We look among 13 crystals with the cubic Laves structure for one whose density equals 8.81 g/cm³ to within 0.40 g/cm³. Each candidate in turn receives a PBE calculation in the unnamed code.

Each candidate comes with a known mean atomic mass, listed here.

| candidate | mean atomic mass (u) |
|---|---|
| Cu2Os | 105.77 |
| BaBe2 | 51.78 |
| AgBr2 | 89.23 |
| BSe2 | 56.25 |
| TlB2 | 75.33 |
| CdAu2 | 168.78 |
| Ba2Ir | 155.63 |
| Fe2Ru | 70.92 |
| Si2Se | 45.05 |
| Cd2Fe | 93.55 |
| TiTa2 | 136.59 |
| Na2Nb | 46.30 |
| AuRh2 | 134.26 |

Earlier calculations on crystals with the cubic Laves structure reveal a trend: the crystals with a higher mean atomic mass mostly show a higher density as well. The search follows this trend. A first calculation, for TiTa2, returns 11.89 g/cm³. Too high a value calls for a lower mean atomic mass. With 105.77 u, Cu2Os fits, and its calculation yields 14.16 g/cm³. The result for Cu2Os moves away from the target, against the rule of thumb, so the mean atomic mass is not all that counts. We continue the search. Since the result exceeds the target, the next candidate has a lower mean atomic mass. We take Na2Nb (46.30 u) and find 3.52 g/cm³. From a linear estimate through the last two points, the target requires a mean atomic mass near 75.87 u. The nearest remaining candidate is TlB2, at 75.33 u, which gives 8.76 g/cm³. Here the result agrees with the target of 8.81 g/cm³, which identifies this crystal as the one sought.